We seek the biaxial strain in the (0001) plane at which the band gap of AlGaO3 (R3c) reaches 4.083 eV within 0.020 eV, using calculations with LDA in VASP. Calculations are available only at -1, -0.5, 0, +0.5 and +1 %.

At 0 %, the first run yields 4.170 eV. This exceeds the target, and a single point does not show which way to move. A run at -1 % gives 4.318 eV. A straight line through the last two runs reaches the target at about +0.59 %. The nearest available setting, +0.5 %, gives 4.088 eV. The target of 4.083 eV is thus met within tolerance, after three runs.